We seek, among 12 films with (10-10) faces that contain silver, a crystal with a surface energy of 0.465 J/m² to within 0.030 J/m². Each candidate is calculated in turn with PET-OMat-S, using UPET. The table below gives the mean nearest-neighbour distance of every candidate, taken from earlier calculations.

| candidate | crystal structure | film | mean nearest-neighbour distance (Å) |
|---|---|---|---|
| CoAg(10-10) | R-3m | 5.4 Å | 2.48 |
| InAg3(10-10) | P-3m1 | 5.2 Å | 2.85 |
| Ca3Ag3SbAs2(10-10) | P-62m | 12.5 Å | 2.81 |
| In3Ag2(10-10) | P-3m1 | 12.4 Å | 2.87 |
| AgPtBi2(10-10) | P-3m1 | 7.7 Å | 2.82 |
| TiAgGe(10-10) | P-62m | 5.8 Å | 2.62 |
| MgAl2AgAu2(10-10) | P-3m1 | 11.6 Å | 2.66 |
| ScAgGe(10-10) | P-62m | 15.7 Å | 2.72 |
| YAgPb(10-10) | P-62m | 6.5 Å | 2.97 |
| Li6ZnAg(10-10) | R-3m | 3.9 Å | 2.67 |
| AlAg(10-10) | P-3m1 | 7.7 Å | 2.69 |
| Cu2Ag(10-10) | P-3m1 | 7.0 Å | 2.54 |

Earlier results for films with (10-10) faces that contain silver show that those with a larger mean nearest-neighbour distance mostly have a lower surface energy. This guides the choice among the candidates.

We begin with AlAg(10-10), for which the calculation gives 0.675 J/m².

To bring the result down, a crystal with a larger mean nearest-neighbour distance is chosen, namely AgPtBi2(10-10) at 2.82 Å, and it yields 0.465 J/m².

The search is complete with AgPtBi2(10-10), whose value of 0.465 J/m² is close enough to 0.465 J/m².